Using PBEsol in VASP, we determined the strain along [001] under uniaxial stress required for the band gap of LiBO2 (P2_1/c) to equal 5.69 eV within 0.01 eV. Runs are available at -2.25, -1.5, -0.75 and 0 % and at no other settings.

At -0.75 %, the initial run gave a value of 5.57 eV. The value is too low, and one point alone does not indicate the direction of the trend. A second run at 0 % gave 5.52 eV. From a linear estimate through the last two runs, the target should be reached at roughly -2.55 %. At -2.25 %, the closest accessible setting, the value was 5.70 eV. With 5.70 eV at -2.25 %, the target was met. In total, three runs were required.